One at a time, 11 crystals that contain tin are calculated with optB88-vdW in SIESTA until one has a mean nearest-neighbour distance of 2.00 Å, within 0.03 Å. The candidates, with their known mean atomic mass:

| candidate | mean atomic mass (u) |
|---|---|
| SiSnPb2Cl12 (C2) | 61.7 |
| SiSnC2 (R3m) | 42.7 |
| Ni3Au3Sn2 (Pmm2) | 125.6 |
| Mn3SnC (P-4m2) | 59.1 |
| HfSnS4 (P-3m1) | 70.9 |
| Sr2TaSnO6 (P4/mmm) | 57.1 |
| MgSnO2 (P4mm) | 43.8 |
| Ba2TiSnO6 (P4/mmm) | 53.7 |
| ReSnTe4 (P2/m) | 135.9 |
| SnPb3I8 (P3m1) | 146.3 |
| Sn3Te2Se4 (P3m1) | 103.0 |

Among crystals that contain tin, a higher mean atomic mass has mostly gone with a larger mean nearest-neighbour distance in earlier results. The search uses this as a guide, within crystals that contain tin.

1. The search starts with SnPb3I8, whose mean nearest-neighbour distance comes out at 3.27 Å.
2. Since the value is too high, SiSnC2 is chosen for its lower mean atomic mass of 42.7 u. Its result is 1.98 Å.

The answer is SiSnC2, at 1.98 Å. Two runs were needed.